Matching a target mean nearest-neighbour distance among crystals that contain iodine

Among 14 crystals that contain iodine, which one reaches a mean nearest-neighbour distance of 2.818 Å, within 0.040 Å? Calculations with PBEsol in GPAW go through them one at a time.

The table below gives the known mean atomic mass of each candidate.

| candidate | structure | mean atomic mass (u) |
|---|---|---|
| K2SnPbIBr5 | Pmmm | 93.05 |
| TaCu3As2I2 | Cmm2 | 96.90 |
| CsSnI2Br | P4/mmm | 117.06 |
| Li8I7Cl | Fm-3m | 61.20 |
| Rb2CdI2Cl2 | I4/mmm | 86.86 |
| Rb2SeI3Cl3 | R3m | 81.88 |
| Cs2IBr | Pmmm | 118.16 |
| Rb2CdICl3 | Immm | 73.80 |
| NaBiPI | R3m | 97.46 |
| RbNaPtI6 | F-43m | 118.33 |
| Na3Li3I2Cl4 | P2/m | 40.45 |
| CsRbBa2I6 | Pmn2_1 | 125.44 |
| CsI | CsCl type | 129.91 |
| CsRbSnI5Cl | Imm2 | 111.89 |

The choice is guided by a trend seen earlier for crystals that contain iodine: those with a higher mean atomic mass tend to have a larger mean nearest-neighbour distance. For the first candidate, CsSnI2Br, the calculated mean nearest-neighbour distance is 3.231 Å. That is too high, so a crystal with a lower mean atomic mass is next: Rb2CdI2Cl2, whose mean atomic mass is 86.86 u. It gives 2.944 Å. Using a linear estimate, a mean atomic mass of about 73.60 u should hit the target. The best match left is Rb2CdICl3, with 73.80 u, and its result is 2.797 Å. This crystal meets the target, so the search is done.